## Screening crystals of four elements for a particular formation energy

Among 15 crystals of four elements, the search is for a crystal with a formation energy of -0.958 eV/atom, allowing 0.100 eV/atom. Each candidate's formation energy is computed in turn with MACE-MPA-0 in MACE 0.3.16. Each candidate's volume per atom is known from earlier work of this kind and is shown in the following table.

```
candidate     structure  volume per atom (Å³)
Ta2Au2P3Cl3        Amm2                 19.63
MnFe3Pd2Pt2        Pmmm                 14.12
ScAl2GaO6        P2_1/c                 10.06
TaNbH2O6           C2/c                 13.21
AlIrBi2O6        P4/mmm                 11.83
Ru2SnPbO6        P4/mmm                 12.77
Ge2Sn2Te3Se      P4/mmm                 28.68
ScInCdO4            R3m                 14.22
SrSc2SnO6           R32                 13.44
GaIn3Sb2P2         Amm2                 29.69
TiNiPt2Si4           Pm                 14.62
Mg2Zn2TeS3         Amm2                 24.07
Al2B4PN5           C222                  8.50
SiGeSn2O8          Immm                 10.65
SiGePbC      I2_12_12_1                 19.25
```

Among crystals of four elements, previous calculations indicate that a larger volume per atom usually goes with a higher formation energy. This trend informs which candidate to examine next.

Calculated first, GaIn3Sb2P2 has a formation energy of -0.151 eV/atom.

The last result lies above the target, which points to a crystal with a smaller volume per atom. Mg2Zn2TeS3, at 24.07 Å³, produces -0.943 eV/atom.

That matches the target of -0.958 eV/atom, so this crystal is the one being looked for.